The aim is to find, among 10 crystals that contain hydrogen, one with a density of states near the Fermi level of 0.21 states/eV per atom, within 0.01 states/eV per atom. Candidates are calculated one after the other with revTPSS in VASP. The structures used here come from a prior relaxation with PBEsol.

For each candidate, the mean atomic mass is known in advance. The table lists it.

| candidate | structure | mean atomic mass (u) |
|---|---|---|
| BaAlCuH6 | F-43m | 25.99 |
| SrGa2H2 | P-3m1 | 45.82 |
| Ag2PtH2 | Immm | 82.57 |
| BaInCuH6 | F-43m | 35.75 |
| SrIn2H2 | P-3m1 | 63.86 |
| InH2F | P4/mmm | 33.96 |
| SrAl2H2 | P-3m1 | 28.72 |
| CsTlH2 | R-3m | 84.83 |
| Tl4NiPtH4 | P4/mmm | 107.53 |
| BaGaCuH6 | F-43m | 30.74 |

For crystals that contain hydrogen, earlier results link a higher mean atomic mass to a higher density of states near the Fermi level in most cases. Candidates are chosen with this in mind.

1. The first candidate is BaGaCuH6. Its density of states near the Fermi level comes out as 0.11 states/eV per atom.
2. The value is too low. The candidate Ag2PtH2 has a higher mean atomic mass, 82.57 u, and its result is 0.13 states/eV per atom.
3. This is too low, so the next candidate has a higher mean atomic mass: Tl4NiPtH4, with 107.53 u. It gives 0.21 states/eV per atom.

This crystal is the one sought, and the search stops after three runs.